Which of 9 crystals that contain palladium has a density of 3.5 g/cm³, within 0.2 g/cm³? Candidates are calculated one at a time with PET-MAD-S 1.6+D3(BJ) using UPET 0.3.1. The mean atomic masses of all candidates are known in advance. They are shown below.

\begin{tabular}{lr}
\hline
candidate & mean atomic mass (u) \\
\hline
Pd3P2S8 (P-3m1) & 49.1 \\
ZrPdSn (half-Heusler) & 105.5 \\
Rb4PdPtC4 (C2/m) & 69.1 \\
Ti2PdPtSiGe (Pmm2) & 83.0 \\
LiHfAlPd (F-43m) & 79.7 \\
PdO (P4\_2/mmc) & 61.2 \\
K2PdCl4 (P4/mmm) & 46.6 \\
Cs2PdCl4 (P4/mmm) & 73.4 \\
Rb2PdC2 (P-3m1) & 60.3 \\
\hline
\end{tabular}

For crystals that contain palladium, earlier data link mean atomic mass and density. A higher mean atomic mass mostly comes with a higher density. The search follows this link.

The search starts with K2PdCl4. The result is 2.8 g/cm³. The value is too low. The next crystal, Pd3P2S8, has a higher mean atomic mass of 49.1 u. The result is 3.6 g/cm³. The search is complete after two runs. This crystal meets the target.